# Tuning the minimum direct gap of HfSeS (P3m1) by number of layers

The question is which number of layers brings the minimum direct gap of HfSeS (P3m1) to 1.846 eV, within 0.008 eV. Each run uses r2SCAN in GPAW. All crystal structures had first been relaxed with PBE+D3(BJ). Runs can be made at 1, 2, 3 and 5 layers and at no other settings.

Starting at 1 layer gives 1.908 eV. The first run used the extreme setting and gave a value that is too high, so only settings on one side remain. The next is 3 layers, which gives 1.810 eV. One side of the target is at 1 layer, the other at 3 layers. The run at 2 layers, between them, gives 1.846 eV. That is close enough to 1.846 eV, within tolerance, so no further run is made.